This memo records a search for the share of Ga replaced by Al at which Ga3InSbAs3 (Cm) has a Debye temperature of 284 K, within 2 K, using MACE-MPA-0 in MACE. Only the settings 0, 33.3, 66.7 and 100 % can be run.

A first calculation at 0 % returns 247 K. The extreme setting used first gave a value below the target, so the search continues on one side only, with 66.7 %. The result is 270 K.

Continuing in the same direction, the run at 100 % gives 284 K. The result meets the target of 284 K within tolerance. The search ends after three runs.